The question considered here is the strain along [11-20] under uniaxial stress at which W3MoSe5S3 (P3m1) attains a volume per atom of 18.128 Å³, with a tolerance of 0.020 Å³. Calculations with GFN1-xTB, carried out in tblite 0.8.0, are used to answer it. Calculations are available only at -3, -2, -1 and 0 %.

The first run, at 0 %, gives 18.273 Å³. The value obtained so far is too high. Since stretching a crystal usually gives it more volume, the next setting is −1 %, which gives 18.139 Å³. The target of 18.128 Å³ is thus reached at −1 %, where the calculation gives 18.139 Å³.